# Uniaxial stress of Ni3PtSi4 (Cmc2_1) as a function of strain along [010] under uniaxial stress

Which strain along [010] under uniaxial stress gives Ni3PtSi4 (Cmc2_1) a uniaxial stress of -2.795 GPa, to within 0.300 GPa? Calculations with PBE in VASP 6.6.1 are used to find out. Consider only -1.6, -0.8, +0.8 and +1.6 %, since runs at any other setting are not possible here.

Start with +1.6 %. The result is 2.749 GPa. The value so far is too high. Since more stretching needs more tensile stress, the next setting is +0.8 %. It gives 1.386 GPa. The line through the two most recent results meets the target at roughly -1.65 %. Rounded to an available setting, this is -1.6 %, giving -2.643 GPa. This lies within the tolerance, and the search ends.